We are looking for a crystal with a minimum direct gap of 1.8 eV, give or take 0.2 eV, among 10 crystals of four elements. Each candidate is calculated in turn with MS2, using VASP 6.6.1. Before these calculations, all structures were relaxed with PBE. The mean atomic mass is available for all the candidates, as follows.

| candidate | mean atomic mass (u) |
|---|---|
| Hf2SiGeO8 (I-4) | 49 |
| LaCuSO (P4/nmm) | 63 |
| LaZnPO (P4/nmm) | 63 |
| CsYTi2O6 (P4/mmm) | 41 |
| Sr2ZrTiO6 (P4mm) | 41 |
| LaLuAl2O6 (R32) | 46 |
| NaLiNb2O6 (R3) | 31 |
| Mg2Hg4SeS5 (P3m1) | 91 |
| NaLaSO (P4/nmm) | 52 |
| Ba2ScTaO6 (Amm2) | 60 |

For crystals of four elements, earlier data show a smaller minimum direct gap mostly accompanying a higher mean atomic mass. That trend informs which candidate comes next.

We begin with LaZnPO. Its minimum direct gap is calculated as 0.9 eV. As the result is below the target, the next candidate should have a lower mean atomic mass. Hf2SiGeO8, at 49 u, comes out at 4.9 eV. On a straight line through the last two results, the target would lie at a mean atomic mass of roughly 60 u. Among the remaining candidates Ba2ScTaO6 comes closest, with 60 u. It gives 1.9 eV. That matches the target of 1.8 eV. Search closed after three runs.